The aim is to find the biaxial strain in the (100) plane at which the mean nearest-neighbour distance of Mg2Zn2SeS3 (Amm2) reaches 2.365 Å, to within 0.002 Å. This is determined from calculations with PET-OMat-S+D3(BJ) in UPET. Results can only be obtained for -2, -1, 0, +1 and +2 %.

The initial calculation, at 0 %, returns 2.383 Å. At this stage the result is too high. It is known that stretching a crystal usually moves its atoms apart, so the search moved to -1 %, which gave 2.373 Å. The last two runs, joined by a straight line, reach the target at approximately -1.8 %. The next run is therefore at -2 %, which gives 2.364 Å. The result is within the tolerance, and no further runs are needed.